**Finding the biaxial strain in the (001) plane at which ZrHf3CN3 (Pmm2) reaches a target mean nearest-neighbour distance**

Target: a mean nearest-neighbour distance of 2.237 Å ± 0.002 Å for ZrHf3CN3 (Pmm2). Runs with PET-MAD-S 1.6 in UPET vary the biaxial strain in the (001) plane until the target is met. Runs are possible only at -3, -2, -1 and 0 %.

Starting at 0 %, the calculation returns 2.267 Å. The value so far is too high. Since stretching a crystal usually moves its atoms apart, the next run uses -2 %. It gives 2.238 Å. This lies within the tolerance, so the search ends after two runs.